Using PBE in the unnamed code, I search for the biaxial strain in the (0001) plane that gives SiO2 (P3_221) a minimum direct gap of 5.894 eV, with a tolerance of 0.010 eV. Only the following settings can be used for a run: 0, +1, +2 and +3 %.

My first run is at 0 % and gives 5.975 eV. Because the first run, at the end of the range, gave a value that was too high, I could only move in one direction. I chose +1 % and obtained 5.937 eV. A straight line through the last two runs reaches the target at about +2.1 %. The nearest available setting is +2 %, which gives 5.890 eV. This result is close enough to the target of 5.894 eV, and I end the search after three runs.